# Finding the strain along [110] under uniaxial stress that gives Al3InSe4 (Pm-3m) a chosen volume per atom

The task is to find the strain along [110] under uniaxial stress that brings the volume per atom of Al3InSe4 (Pm-3m) to 21.392 Å³, within 0.009 Å³. Each run is a PET-MAD-S 1.6 calculation in UPET. Only the settings -0.8, 0, +0.8 and +1.6 % are open to us.

The starting point is +0.8 %. There the value is 21.337 Å³.

At this point the value is too low. A known fact helps here: stretching a crystal usually gives it more volume. It points the search toward +1.6 %. The value for +1.6 % is 21.396 Å³.

This falls within the tolerance. No further runs are needed.